# Setting the density of NbCuO3 (R-3c): a search over biaxial strain in the (0001) plane

Search over biaxial strain in the (0001) plane for NbCuO3 (R-3c). Goal: density 6.11 g/cm³ ± 0.01 g/cm³. Each run uses SevenNet-l3i5+D3(BJ) in SevenNet. Runs are available only at -2, -1, 0, +1 and +2 %.

Run 1 at +2 % yields 5.98 g/cm³.
The result so far is too low, and stretching a crystal usually lowers its density. This points to 0 %, which gives 6.04 g/cm³.
From a straight line through the two latest results, the target is expected near −2.3 %. At −2 %, the nearest setting available, the result is 6.11 g/cm³.
The target was 6.11 g/cm³. This result is within tolerance, and the search stops here.

The table gives every run in chronological order.

| strain (%) | density (g/cm³) |
|---|---|
| 2 | 5.98 |
| 0 | 6.04 |
| −2 | 6.11 |